Adjustment of pressure to meet a band gap specification for Mg2SiO4 (Pnma)

Target: a band gap of 4.98 eV for Mg2SiO4 (Pnma), within 0.01 eV. The setting varied is pressure, and the band gap is calculated with PBEsol using VASP. Runs are available only at 0, 1.5, 3, 4.5 and 6 GPa.

A first calculation at 0 GPa returns 4.71 eV. The first run used the setting at one end of the range, and its value came out too low. Only settings on one side remain, so 1.5 GPa is next. It gives 4.78 eV. From the last two points, a linear estimate places the target at about 5.8 GPa. The run at 6 GPa, the closest setting, returns 4.98 eV. That is within tolerance of the target, so the search stops here.